Aim: among 13 crystals that contain antimony, find one with a Debye temperature of 270.18 K, within 9.00 K. Candidates are calculated one by one with PBE in VASP 6.6.1.

Listed below, the mean atomic mass of every candidate, known beforehand.

| candidate | structure | mean atomic mass (u) |
|---|---|---|
| PtSb | NiAs type | 158.4 |
| Bi3Sb5 | R3m | 154.5 |
| Na2BiSbO6 | R3 | 47.3 |
| Nb2MnCoSb2 | R3m | 90.5 |
| In4SbP3 | P-43m | 84.2 |
| Al3SbAs2 | P3m1 | 58.8 |
| GaAlSb2 | Cm | 85.1 |
| GaIn3SbP3 | R3m | 78.6 |
| BaZnSbF | P4/nmm | 85.9 |
| AlGaSbAs | Cm | 73.3 |
| Al4SbAsP2 | R3m | 45.8 |
| Zr4Co4Sb3P | P-43m | 83.1 |
| ScPdSb | half-Heusler | 91.0 |

Earlier results for crystals that contain antimony show that a higher mean atomic mass mostly goes with a lower Debye temperature. This guides the choice of the next candidate. For BaZnSbF, calculated first, the result is 172.88 K. Since the value is below the target, Al4SbAsP2 follows, with its lower mean atomic mass of 45.8 u. It gives 402.18 K. A straight line through the last two results puts the target at a mean atomic mass of about 68.9 u. Nearest among those left: AlGaSbAs (73.3 u), giving 297.31 K. Linear estimate from the last two results: mean atomic mass about 80.4 u. Closest remaining candidate GaIn3SbP3 (78.6 u) gives 270.56 K. This crystal is the one sought. Search complete.